At which pressure does the density of CrAl3O6 (R3) come to 4.402 g/cm³, within 0.005 g/cm³? Calculations with rigid-ion Morse, run in LAMMPS 22 Jul 2025, are used to settle this. Runs are possible only at the following settings: 0, 1.5, 3 and 6 GPa.

At 0 GPa, the starting point, the result is 4.380 g/cm³.

It is known that pressure raises the density. With the value so far too low, the workflow continues on the side this indicates and calculates 3 GPa, which yields 4.429 g/cm³.

A linear estimate based on the last two runs gives about 1.3 GPa, and the run at the nearest available setting, 1.5 GPa, results in 4.404 g/cm³.

With this, the target of 4.402 g/cm³ is met within the tolerance, and no further runs are needed.

The following table gathers the runs from the preceding steps, kept in the order in which they were made.

```
pressure (GPa)  density (g/cm³)
0                         4.380
3                         4.429
1.5                       4.404
```